# Search over biaxial strain in the (110) plane for a chosen in-plane stress of ScAlN2 (P4/mmm)

Goal: find the biaxial strain in the (110) plane that brings the in-plane stress of ScAlN2 (P4/mmm) to 7.17 GPa, give or take 0.90 GPa. Method: PBE, code: VASP 6.6.1. Calculations can be done at -2, -1, +1 and +2 %, and at no other setting.

Our first setting is +1 %. It gives 4.00 GPa.

Our last value was too low, and since more stretching needs more tensile stress, we know where to look next. The run at +2 % gives 7.50 GPa.

The run at +2 % gives 7.50 GPa, within tolerance. We needed two runs to get there.